I search for the pressure that gives HgTe (P3_121) a change in volume per atom of -5.38 % (tolerance 0.40 %), calculating with PBEsol in VASP. Runs are possible at 1, 2, 3 and 4 GPa only, so I have to work with those points.

At 3 GPa the first run gives -7.88 %. This falls short of the target. I do not yet know the direction, so the second run is at 2 GPa. Result: -5.57 %. This is close enough to -5.38 %, and the search ends.